Using SevenNet-l3i5 in SevenNet 0.13.0, the maximum zone-centre phonon frequency without LO shift of 14 crystals of three elements is calculated one at a time until one comes to 1032.4 cm⁻¹, within 30.0 cm⁻¹.

The table below lists the mean nearest-neighbour distance for each candidate, taken from earlier calculations.

```
candidate	structure	mean nearest-neighbour distance (Å)
ZnNiSn2	P-3m1	2.60
SnAsO3	Fm-3m	2.09
Ba3W2O8	R-3m	2.08
Sr5AlIn4	P4/mmm	3.49
TiMoN	P3m1	2.09
HfTaC2	P-3m1	2.31
KBiS2	R-3m	2.96
MnHgSi	half-Heusler	2.71
NaZnO4	P2/m	1.69
Co4NiRu3	Amm2	2.49
Ta2VN3	R32	2.19
HfNbNi2	P4/mmm	2.68
Hf3VO8	C2/m	2.02
TiMoN	I4_1md	2.07
```

The choice was guided by earlier results for crystals of three elements, where those with a larger mean nearest-neighbour distance mostly had a lower maximum zone-centre phonon frequency without LO shift.

I started with HfTaC2, which gave 652.7 cm⁻¹. The value is too low, so the next choice was NaZnO4, whose mean nearest-neighbour distance is smaller at 1.69 Å. It came out at 1029.8 cm⁻¹. Since that is close enough to 1032.4 cm⁻¹, this crystal is the one the search was meant to find, and the search ends after two runs.